Among 10 crystals of space group R-3c, we look for a band gap of 5.8 eV, allowing 0.2 eV. Candidates are calculated one after another with PBE0 in VASP. All structures had been relaxed with PBE before these calculations. The candidates and their known mean atomic mass are as follows.

```
candidate  mean atomic mass (u)
Na3CuO2                      27
TaAgO3                       67
LaAlO3                       43
GaF3                         32
In2S3                        65
ScBO3                        21
LaGaO3                       51
InF3                         43
ScF3                         25
AgSbO3                       56
```

Among crystals of space group R-3c, a higher mean atomic mass has mostly gone with a smaller band gap in earlier results. We use this to pick candidates.

We start with ScF3, which gives 9.4 eV. The result is above the target. Next is LaGaO3, with a higher mean atomic mass of 51 u, giving 5.8 eV. The search ends here, since this crystal is the one that matches 5.8 eV.